The question considered here is which of 10 crystals of space group I-42m has an elastic constant C33 of 83 GPa, within 3 GPa. The elastic constant C33 is calculated for one candidate at a time with PET-MAD-S 1.6 in UPET.

Listed below is the volume per atom of each candidate, as found in earlier calculations.

| candidate | volume per atom (Å³) |
|---|---|
| TiTl2CdTe4 | 32.767 |
| Si7Sn | 21.747 |
| Ga4GeSb2Se | 26.389 |
| Cu2HgSiS4 | 19.204 |
| Si7C | 17.128 |
| Si7Ge | 20.463 |
| Cu2HgPbS4 | 22.193 |
| AlCd2AgSe4 | 26.639 |
| Si7Pb | 22.236 |
| AlGaBi2Sb4 | 35.697 |

Earlier results for crystals of space group I-42m show that those with a larger volume per atom mostly have a lower elastic constant C33. This guides the choice of candidates.

The first candidate is Si7Pb, for which the elastic constant C33 comes out as 119 GPa. As the result exceeds the target, the next candidate should have a larger volume per atom. AlCd2AgSe4, with 26.639 Å³, gives 61 GPa. A straight line through the last two results places the target at a volume per atom of about 24.969 Å³. Of the remaining candidates, Ga4GeSb2Se comes nearest (26.389 Å³), and it gives 81 GPa. This crystal is the one sought, and the search concludes after three runs.